The aim here is to find which of 10 crystals of space group Pmmm that contain silicon has a density of states near the Fermi level of 0.43 states/eV per atom within 0.01 states/eV per atom, calculating the density of states near the Fermi level with LDA in VASP 6.6.1 for one candidate at a time.

For each candidate, the volume per atom is already known from previous calculations and is shown below.

```
candidate  volume per atom (Å³)
TiVSi2                    13.07
TaNbSi2                   15.20
TiNbSi2                   14.58
ZrHfSi2                   16.94
HfTi3Si4                  14.55
VWSi2                     13.23
Ti2SiGe                   14.54
VMoSi2                    13.16
ZrVSi2                    14.76
HfVSi2                    14.46
```

Earlier results for crystals of space group Pmmm that contain silicon show that those with a larger volume per atom mostly have a lower density of states near the Fermi level, and this guided the choice of candidates.

For TiVSi2, the first candidate, the calculated density of states near the Fermi level is 0.68 states/eV per atom.

The value is too high, which points to a crystal with a larger volume per atom, and TaNbSi2, whose volume per atom is 15.20 Å³, yields 0.47 states/eV per atom.

Since the result lies above the target, the next candidate has a larger volume per atom. It is ZrHfSi2, at 16.94 Å³, and it gives 0.43 states/eV per atom.

With a result of 0.43 states/eV per atom, ZrHfSi2 meets the target of 0.43 states/eV per atom, and the search ends after three runs.